Which of 10 crystals that contain sulfur has a volume per atom of 17.754 Å³, within 0.700 Å³? The volume per atom is calculated for one candidate at a time. The calculations use PBE in VASP.

The table below shows the known mean atomic mass of each candidate.

| candidate | structure | mean atomic mass (u) |
|---|---|---|
| FeS | NiAs type | 44.0 |
| Zn2HgS3 | P6_3mc | 71.3 |
| HgPbSeS | P3m1 | 129.7 |
| SiS2 | P6_222 | 30.7 |
| ZnBe3Se3S | R3m | 45.2 |
| Zn5PbS6 | P3m1 | 60.5 |
| ZnCd3Se3S | Pm | 83.9 |
| ErS | zinc blende | 99.7 |
| MoS3O12 | R-3 | 24.0 |
| ZnCd3Se3S | R3m | 83.9 |

Among crystals that contain sulfur, a higher mean atomic mass mostly goes with a larger volume per atom. Earlier results show this. We use it to pick the next candidate.

1. The first calculation is for ZnCd3Se3S (R3m). It gives a volume per atom of 27.191 Å³.
2. The value is too high. The next crystal, FeS, has a lower mean atomic mass: 44.0 u. It gives 12.251 Å³.
3. A linear estimate from the last two results gives a mean atomic mass of about 58.7 u. Zn5PbS6 is nearest among those left. Its mean atomic mass is 60.5 u, and it gives 22.181 Å³.
4. Draw a straight line through the last two results. It reaches the target near a mean atomic mass of 53.1 u. The closest remaining candidate is ZnBe3Se3S, with 45.2 u. Its result is 18.073 Å³.

This crystal meets the target of 17.754 Å³. The search is complete.